Which of 14 crystals of space group P-43m has a linear thermal expansion coefficient at 300 K of 12.31 ×10⁻⁶/K, within 0.20 ×10⁻⁶/K? To answer this, we calculate the linear thermal expansion coefficient at 300 K of one candidate after another with PBEsol in Quantum ESPRESSO. The shear modulus of each candidate is known from earlier calculations and is listed in the following table.

<table>
<tr><th>candidate</th><th>shear modulus (GPa)</th></tr>
<tr><td>Al3InAs4</td><td>36</td></tr>
<tr><td>Si7Ge</td><td>60</td></tr>
<tr><td>Zn3BeSe4</td><td>33</td></tr>
<tr><td>SiC7</td><td>343</td></tr>
<tr><td>ZnCd3Te4</td><td>16</td></tr>
<tr><td>In3BAs4</td><td>33</td></tr>
<tr><td>Cu3AgI4</td><td>13</td></tr>
<tr><td>Al3InP4</td><td>42</td></tr>
<tr><td>Al3InSb4</td><td>27</td></tr>
<tr><td>Zn3HgTe4</td><td>21</td></tr>
<tr><td>Be4TeS3</td><td>58</td></tr>
<tr><td>Al4As3P</td><td>41</td></tr>
<tr><td>Cd3HgSe4</td><td>15</td></tr>
<tr><td>Ga4As3P</td><td>45</td></tr>
</table>

For crystals of space group P-43m, earlier results indicate that the linear thermal expansion coefficient at 300 K is mostly smaller where the shear modulus is higher. The choice of candidate is guided accordingly.

The search starts at SiC7, whose calculated linear thermal expansion coefficient at 300 K is 1.76 ×10⁻⁶/K.

This is too low, so a crystal with a lower shear modulus is taken next: Cu3AgI4, with a shear modulus of 13 GPa. It gives 12.44 ×10⁻⁶/K.

This crystal is therefore the one sought, and the search ends here.